Searching among crystals of three elements for a target longitudinal speed of sound

This search goes through 15 crystals of three elements looking for a longitudinal speed of sound of 3.91 km/s (tolerance 0.10 km/s). Each candidate is calculated on its own, using PBEsol+D3(BJ) in VASP 6.6.1. The table below gives the volume per atom of each candidate, taken from earlier calculations.

```
candidate  structure  volume per atom (Å³)
Sr3BiN         Pm-3m                26.663
Sr3BiP         Pm-3m                35.459
Al4AsP3        P-43m                20.543
ZnBeS2         P-4m2                16.164
CuInS2         P-4m2                20.178
Al4As3P        P-43m                21.702
ZnCd3Te4       P-43m                31.363
Sr3BiAs        Pm-3m                37.318
InCuSe2        P-4m2                23.374
Al4SbAs3       P-43m                23.767
ZnCd3S4        P-43m                22.645
Al4As3P         Amm2                21.709
ZnCd3Se4       P-43m                25.846
In4SbAs3       P-43m                28.876
Ga4SbAs3       P-43m                23.364
```

The choice is guided by earlier results for crystals of three elements, where a larger volume per atom mostly came with a lower longitudinal speed of sound.

1. First candidate: ZnBeS2, with a longitudinal speed of sound of 6.60 km/s.
2. The last result is above the target, so the search moves to a larger volume per atom. In4SbAs3, with 28.876 Å³, gives 3.88 km/s.

That settles it: this is the crystal we were looking for.